# Screening crystals that contain antimony for a given density of states near the Fermi level

Using VASP with optB86b-vdW, we calculate the density of states near the Fermi level of one candidate at a time until one of the 9 crystals that contain antimony comes within 0.01 states/eV per atom of 0.23 states/eV per atom. Keep in mind that the structures were not relaxed with the same method: the relaxation was done with PBEsol. Here are the candidates together with their known mean atomic mass.

```json
[
  {"candidate": "ZrGeSb (P4/nmm)", "mean atomic mass (u)": 95.2},
  {"candidate": "TaSbSe5 (I4mm)", "mean atomic mass (u)": 99.7},
  {"candidate": "InBSb2 (R3m)", "mean atomic mass (u)": 92.3},
  {"candidate": "FeSb2 (I4/mcm)", "mean atomic mass (u)": 99.8},
  {"candidate": "GaInSb2 (Cm)", "mean atomic mass (u)": 107.0},
  {"candidate": "NbSn2SbO6 (Pmm2)", "mean atomic mass (u)": 54.8},
  {"candidate": "GaBSb2 (R3m)", "mean atomic mass (u)": 81.0},
  {"candidate": "ScPb2SbS6 (Fm-3m)", "mean atomic mass (u)": 77.3},
  {"candidate": "AlBSb2 (R3m)", "mean atomic mass (u)": 70.3}
]
```

We can use what is known about crystals that contain antimony. In earlier results, those with a higher mean atomic mass mostly had a higher density of states near the Fermi level, and we choose the next candidate accordingly.

We begin with TaSbSe5, which gives 0.43 states/eV per atom. To bring the result down, we pick a crystal with a lower mean atomic mass, namely GaBSb2 at 81.0 u. The calculation gives 0.07 states/eV per atom. Drawing a straight line through the two latest results, we expect the target at a mean atomic mass of about 89.3 u. We take InBSb2, at 92.3 u, and obtain 0.23 states/eV per atom. This crystal meets the target of 0.23 states/eV per atom within the tolerance, so it is the one we were looking for. The search took three runs.